The lattice parameter a of ZnTe (zinc blende) as a function of share of Zn replaced by Cd, and where it hits the target

This search concerns ZnTe (zinc blende): which share of Zn replaced by Cd gives a lattice parameter a of 6.0619 Å, within 0.0200 Å? Each run is a PBEsol calculation in VASP. Only the settings 0, 25, 50, 75 and 100 % are available, so the search is limited to these values.

At 100 %, the first result is 6.4926 Å. The value from the first run, made at the extreme setting, is too high. With only one direction left, we take 50 % next. The result is 6.2805 Å. The step helped but was too small. A run further along, at 25 %, gives 6.1747 Å. The last step went the right way but not far enough, so we go further, to 0 %. It gives 6.0682 Å. This meets the target of 6.0619 Å within the tolerance. The search is complete.